## Biaxial strain in the (001) plane needed for a chosen volume per atom in RbNb2O5 (Cmmm)

Goal: find the biaxial strain in the (001) plane that gives RbNb2O5 (Cmmm) a volume per atom of 12.58 Å³, to within 0.03 Å³. Each run is a PET-MAD-S 1.6 calculation in UPET 0.3.1. We can only run the calculations at -2.25, -1.5, -0.75 and 0 %.

We start at 0 %. The result is 12.81 Å³. The value so far is too high. Since stretching a crystal usually gives it more volume, the next setting is −1.5 %. It gives 12.47 Å³. A linear estimate from the last two runs points to about −1.01 %. We run the nearest setting, −0.75 %, and get 12.64 Å³. Between −1.5 % and −0.75 % there is no further setting to try. Their results enclose the target of 12.58 Å³, yet neither meets the tolerance. The best is −0.75 %, at 12.64 Å³. A linear estimate puts the target at about −1.01 %.